Calculations at the PBE+D3(BJ) level in VASP are used here to find, one by one, which of 13 antimony-doped crystals that contain sulfur has a change in volume per atom of 1.8 %, within 0.2 %. Each candidate's distance to the site's neighbours, taken from earlier calculations, appears in the following table.

| candidate | crystal structure | defect | mean distance to neighbours (Å) |
|---|---|---|---|
| WS2 | P6_3/mmc | Sb-doped, cell of 24 atoms | 2.531 |
| SiSeS | P3m1 | Sb-doped, cell of 27 atoms | 2.606 |
| In4TeSeS2 | R3m | Sb-doped, cell of 32 atoms | 2.838 |
| Mo4Te3Se2S3 | P3m1 | Sb-doped, cell of 36 atoms | 2.769 |
| Pd3P2S8 | P-3m1 | Sb-doped, cell of 26 atoms | 2.407 |
| NbMoS4 | Pmma | Sb-doped, cell of 24 atoms | 2.573 |
| ReMoSeS3 | P3m1 | Sb-doped, −3% biaxial strain in the (0001) plane, cell of 24 atoms | 2.813 |
| WSeS | P6_3mc | Sb-doped, cell of 24 atoms | 2.778 |
| HfTiSn2S8 | Cm | Sb-doped, cell of 24 atoms | 2.579 |
| MoSeS | P-3m1 | Sb-doped, −3% biaxial strain in the (0001) plane, cell of 24 atoms | 2.644 |
| Hf3SeS5 | P3m1 | Sb-doped, cell of 36 atoms | 2.930 |
| WMo3S8 | Imm2 | Sb-doped, cell of 24 atoms | 2.528 |
| W3MoSe7S | P3m1 | Sb-doped, cell of 48 atoms | 2.760 |

For antimony-doped crystals that contain sulfur, earlier results indicate that change in volume per atom mostly falls where distance to the site's neighbours is larger. The search uses this to pick candidates.

A first calculation on Sb-doped Mo4Te3Se2S3 yields -0.5 %. Since the result is too low, Sb-doped NbMoS4 is chosen next for its smaller distance to the site's neighbours of 2.573 Å, and it gives 3.0 %. Next, Sb-doped MoSeS is chosen, since its distance to the site's neighbours of 2.644 Å lies nearest to the 2.640 Å given by a straight line through the last two results. It gives 1.7 %. Being within the tolerance, this crystal concludes the search.